The task is to find the pressure at which AlGa5As4P2 (R3) has a volume per atom of 21.277 Å³. A result within 0.080 Å³ counts. We use PBE in GPAW. We can only run the calculation at a fixed set of settings. These are 0, 2, 4 and 6 GPa.

Run one, at 0 GPa, gives 22.975 Å³. So far the value is too high. Since pressure lowers the volume per atom, the search moves to 4 GPa. That run gives 21.809 Å³. Fit a straight line to the last two points. The target falls at roughly 5.8 GPa. So we run at 6 GPa, the nearest setting. We get 21.332 Å³. This is close enough to the target of 21.277 Å³. We stop here.